At which strain along [001] under uniaxial stress does the density of NbI2O (C2) reach 5.724 g/cm³, within 0.004 g/cm³? Calculations with PBE+D3(BJ) in the unnamed plane-wave code answer this. Values are available at -3, -2, -1 and 0 %. Other settings have no entries.

The search begins at 0 %, with a result of 5.643 g/cm³. The value so far is too low. Since stretching a crystal usually lowers its density, the next run uses -1 %. It gives 5.669 g/cm³. A linear estimate from the last two runs gives about -3.1 %. We run at the nearest setting, -3 %, and get 5.724 g/cm³. This is close enough to 5.724 g/cm³. The search is complete.